For BeSe (zinc blende), the pressure giving a band gap of 2.204 eV (within 0.020 eV) is determined by PBEsol calculations in VASP. Runs can be made at 0, 5, 10 and 20 GPa and at no other settings.

Starting at 0 GPa, the result is 2.458 eV.

With the value of the first run too high at the extreme setting, the search can proceed in one direction only. It continues with 5 GPa, giving 2.327 eV.

The last two runs, joined by a straight line, point to about 9.7 GPa. The nearest setting, 10 GPa, gives 2.208 eV.

This is within tolerance of the target, 2.204 eV, and the search ends after three runs.

The runs described above are collected below in the order performed.

```
pressure (GPa)	band gap (eV)
0	2.458
5	2.327
10	2.208
```